The goal is to find the pressure that gives GaN (wurtzite) a band gap of 2.12 eV, within 0.02 eV. Calculations with WC in FLEUR MaX-R8.1 are used for this. The crystal structures had been relaxed with PBEsol before these calculations. We were limited to runs at 0, 4, 8 and 12 GPa.

The search begins at 0 GPa. Here the result is 1.88 eV. The first result, taken at the outermost setting, was under the target. The search can only move one way from there, so 8 GPa followed, giving 2.13 eV. The target of 2.12 eV is met within the tolerance. The search took two runs.